At what biaxial strain in the (0001) plane does the mean nearest-neighbour distance of Gd2O3 (P-3m1) reach 2.2845 Å, to within 0.0020 Å? We answer this with calculations using PBEsol in VASP. The runs are restricted to -1, 0, +1 and +2 %, and no other settings can be used.

At 0 %, the first calculation gives 2.2990 Å. The current value is too high, and stretching a crystal usually moves its atoms apart. This points towards -1 %, where the result is 2.2851 Å. This is within the tolerance, so the search stops here.